Calculations with LDA in GPAW 26.7.0 are used to find the pressure at which the density of SnSe2 (CdI2 type) is 6.42 g/cm³, within 0.03 g/cm³. Calculations can be carried out only at 0, 1, 2 and 4 GPa.

At 0 GPa, the first calculation yields 6.26 g/cm³. The current value is too low. It is known that pressure raises the density. The search therefore moves to 2 GPa, which yields 6.56 g/cm³. A linear estimate from the last two runs gives about 1.1 GPa. Since 1 GPa is the nearest available setting, it is used next, yielding 6.43 g/cm³. With this result inside the tolerance, the search ends.